The target is a maximum zone-centre phonon frequency without LO shift of 779.3 cm⁻¹, within 30.0 cm⁻¹. The candidates are 14 crystals of space group Immm. One candidate at a time is calculated with PBE in CP2K. Earlier calculations provide the volume per atom for all candidates. The table gives them.

```
candidate	volume per atom (Å³)
HfSi2SnO8	10.286
CuPd3Sn2	17.950
TiNbSi2	15.347
AuPd2	16.238
TiSi2SnO8	9.832
ZrTaSi2	17.009
Al6Co2Pt	15.916
Sc2InN3	12.073
HfSi2	16.088
Lu2InN3	13.503
SnPb2S3	26.549
Si2GeSnO8	9.628
CoPd2Si6	15.043
Si2SnCO8	9.322
```

Among crystals of space group Immm, a larger volume per atom mostly goes with a lower maximum zone-centre phonon frequency without LO shift. This rule comes from earlier results. It is used to pick the next candidate.

First, Lu2InN3 is calculated. It gives 510.7 cm⁻¹.

The target is higher. Hence Si2SnCO8 is tried, whose volume per atom is smaller at 9.322 Å³. Its value is 921.5 cm⁻¹.

The linear estimate from the last two results is a volume per atom of roughly 10.769 Å³. HfSi2SnO8, with 10.286 Å³, is the closest of those left, and its result is 839.0 cm⁻¹.

The value is too high. The search moves to a larger volume per atom. For Sc2InN3, with 12.073 Å³, the result is 528.1 cm⁻¹.

The search ends without a match. The results so far and the rule that guided the search place the wanted volume per atom between 10.286 Å³ and 12.073 Å³. No untried candidate has a volume per atom in that range. The closest result was that of HfSi2SnO8, at 839.0 cm⁻¹.